Calculations with PBE in VASP seek the biaxial strain in the (001) plane at which the maximum zone-centre phonon frequency without LO shift of MgZn2CdO4 (Amm2) equals 538 cm⁻¹, within 2 cm⁻¹. The possible settings are -2.4, -1.2, 0, +1.2 and +2.4 %. Values between them were not calculated.

The search starts at 0 %. This gives 554 cm⁻¹. The result is too high. A second run at -2.4 % shows the direction. It gives 571 cm⁻¹. The last two runs define a straight line. It meets the target at about +2.3 %. The next run is at +2.4 %, the nearest setting. The result is 538 cm⁻¹. This is close enough to the target. The search took three runs in all.

Each run described above is listed below. The rows follow the order of the runs.

```
strain (%)  max. phonon at Γ, no LO shift (cm⁻¹)
0                                            554
-2.4                                         571
2.4                                          538
```